# Minimum direct gap of Ga4As3P (R3m) as a function of biaxial strain in the (0001) plane

Calculations in VASP with PBE are used here. They should find the biaxial strain in the (0001) plane at which Ga4As3P (R3m) reaches a minimum direct gap of 0.41 eV, within 0.01 eV. We may pick from -0.5, 0, +0.5 and +1 %. No other setting can be run.

We start at +1 %. The result is 0.32 eV. At the end of the range, the first run gave a value that is too low. That leaves settings on one side only. Next is +0.5 %, which gives 0.37 eV. A straight line through the last two runs reaches the target near +0.10 %. The closest available setting is 0 %. It gives 0.41 eV. That is close enough to 0.41 eV. The search stops after three runs.